Screening point defects in crystals that contain antimony for a chosen value of the change in volume per atom

The task is to find, among 9 point defects in crystals that contain antimony, a crystal whose change in volume per atom is 1.884 % to within 0.100 %. Candidates are computed one by one with r2SCAN in VASP. We already have the distance to the site's neighbours for each candidate from previous calculations:

```
candidate	crystal structure	defect	mean distance to neighbours (Å)
Ta3Sb	Pm-3n	Sn-doped, cell of 32 atoms	2.96
TiSb2	I4/mcm	Mg-doped, cell of 24 atoms	3.03
AgSbTe2	R-3m	Mg-doped, cell of 28 atoms	2.97
AlGa2Sb2P	P3m1	Se-doped, cell of 24 atoms	2.60
GaIn2Sb2As	Imm2	25% Cd	2.76
AlSb	wurtzite	Pb-doped, cell of 36 atoms	2.95
Tl3SbTe3	R3m	8.33% Zn	3.88
Al2GaSb3	I-4m2	Si-doped, cell of 30 atoms	2.45
Al4SbAs2N	Pmm2	Si-doped, cell of 32 atoms	2.38
```

Earlier results for point defects in crystals that contain antimony show that those with a larger distance to the site's neighbours mostly have a larger change in volume per atom. This guides the choice of the next candidate.

We start with Si-doped Al4SbAs2N, whose change in volume per atom comes out as 0.003 %. Since this falls short, we choose a candidate with a larger distance to the site's neighbours, namely Mg-doped TiSb2 (3.03 Å). Its result is 1.952 %. That matches 1.884 % within the tolerance, so this crystal is the one sought, found after two runs.